### Screening of crystals of three elements for a chosen shear modulus

The task was to identify, among 15 crystals of three elements, a crystal with a shear modulus of 32.1 GPa ± 3.0 GPa. I calculated candidates one by one using PET-OMat-S in UPET. The table below gives the volume per atom of each candidate, taken from earlier calculations.

| candidate | volume per atom (Å³) |
|---|---|
| Co2PCl (P-4m2) | 14.7 |
| Ta6CN2 (C2/m) | 13.7 |
| Zr4Ir7Ge6 (Im-3m) | 16.4 |
| Al3Ga2As5 (R3m) | 23.7 |
| ZnSnN2 (P3m1) | 14.1 |
| Ga5SbAs4 (R3m) | 25.0 |
| TiAl5Cu (P4/mmm) | 16.0 |
| Co4OsN4 (P-43m) | 10.2 |
| Mg2VO3 (Immm) | 10.1 |
| In6AsP5 (Pmm2) | 27.0 |
| Ta2VMo3 (P4/mmm) | 16.1 |
| Cr2CoRh (Heusler) | 12.8 |
| CoNiW2 (Pmmm) | 13.3 |
| HfVSi2 (Pmn2_1) | 15.1 |
| W2MoSi6 (I4/mmm) | 13.6 |

Among crystals of three elements, earlier results indicate that a larger volume per atom usually comes with a lower shear modulus. This tells me which candidate to try. I started with HfVSi2 and obtained 95.9 GPa. To bring the value down, I picked Al3Ga2As5, with a larger volume per atom (23.7 Å³), and got 39.8 GPa. By a linear estimate from the last two results, the target corresponds to a volume per atom near 24.9 Å³. The closest candidate left is Ga5SbAs4, at 25.0 Å³. It gave 35.5 GPa. The two latest results, joined by a straight line, point to a volume per atom of roughly 26.0 Å³. I chose In6AsP5, whose volume per atom of 27.0 Å³ is closest, and got 30.4 GPa. This crystal is the one I was looking for.